## A crystal with a chosen electron affinity among films with (100) faces

The task in this entry is to find, among 10 films with (100) faces, one whose electron affinity is 1.71 eV within 0.09 eV. Each candidate is calculated separately with LAK in VASP 6.6.1. The structures used here had been relaxed beforehand with PBEsol, not with the method of the calculations themselves.

The following table collects the band gaps of the candidates, taken from earlier calculations.

```
candidate,crystal structure,film,band gap (eV)
GaInS2(100),Pmn2_1,7.6 Å,1.7
ZrHfO4(100),Pmmn,7.1 Å,4.1
TiSiO4(100),Cmmm,12.5 Å,1.8
Li3ICl2(100),I4/mmm,3.9 Å,3.9
AlGa2SbAs2(100),Imm2,8.3 Å,1.1
AlIn2Sb3(100),I-4m2,9.1 Å,1.0
AlGa2Sb2As(100),Imm2,8.5 Å,0.9
NaNO2(100),Imm2,5.3 Å,2.7
Cd2Hg3Te4Se(100),Imm2,9.1 Å,1.2
Al3Sb2P(100),Imm2,4.2 Å,2.0
```

In earlier results for films with (100) faces, crystals with a larger band gap mostly had a smaller electron affinity. I rely on this when picking the next candidate.

AlGa2SbAs2(100) comes first and gives 3.88 eV. That is too high, so I turn to a crystal with a larger band gap: Li3ICl2(100), whose band gap is 3.9 eV. It gives 1.77 eV. So Li3ICl2(100) is the answer, with 1.77 eV, found in two runs.